The task is to find which of 12 sheets that contain tungsten comes to a minimum direct gap of 1.90 eV, allowing 0.05 eV. The candidates are calculated with r2SCAN+D3(BJ) in the unnamed code, one at a time. The following table shows the mean nearest-neighbour distance of the candidates, which is known from earlier calculations.

| candidate | form | mean nearest-neighbour distance (Å) |
|---|---|---|
| WMoSe3S | 4 layers | 2.47 |
| WMoTe2S2 | single layer | 2.51 |
| HfW2O8 | 3 layers | 1.79 |
| WMoTe4 | single layer | 2.72 |
| W2TeS3 | single layer | 2.45 |
| WMoSe2S2 | 5 layers | 2.44 |
| Cu2WP2Cl2 | single layer | 2.27 |
| WTeSe | 3 layers | 2.60 |
| W2Mo3Se7S3 | single layer | 2.47 |
| WMoO4 | 3 layers | 2.02 |
| WMo2S6 | 2 layers | 2.40 |
| WSeS | 4 layers | 2.44 |

Earlier results for sheets that contain tungsten show that those with a larger mean nearest-neighbour distance mostly have a lower value of the minimum direct gap. This was used to guide the choice of candidates.

The search starts with WMoSe3S, which gives 0.75 eV. This is too low, so the next candidate has a smaller mean nearest-neighbour distance: Cu2WP2Cl2, with 2.27 Å. It gives 0.94 eV. The value is too low. The next choice is therefore WMoO4, which has a smaller mean nearest-neighbour distance of 2.02 Å, and its result is 1.68 eV. The result lies below the target, so HfW2O8 is tried next, as its mean nearest-neighbour distance is smaller (1.79 Å). It gives 4.32 eV. Since no untried candidate has a mean nearest-neighbour distance between 1.79 Å and 2.02 Å, which is where the results and the search rule place the wanted crystal, the search ends without a result. WMoO4 came closest, with 1.68 eV.